BaCaTi2O6 (P4/mmm): uniaxial stress against strain along [110] under uniaxial stress

We look for the strain along [110] under uniaxial stress at which BaCaTi2O6 (P4/mmm) has a uniaxial stress of -3.94 GPa. A deviation of up to 0.40 GPa is accepted. Each run is a CHGNet 0.3.0 calculation with the chgnet package. The list of possible settings is fixed: -1.6, -0.8, +0.8 and +1.6 %. Runs at other settings are not possible.

Run 1 is at -0.8 % and gives -1.84 GPa. The last result is too high. The relevant physics is that more stretching needs more tensile stress. -1.6 % lies on the side this suggests. Its result is -3.72 GPa. This matches -3.94 GPa within the tolerance. No further runs are needed.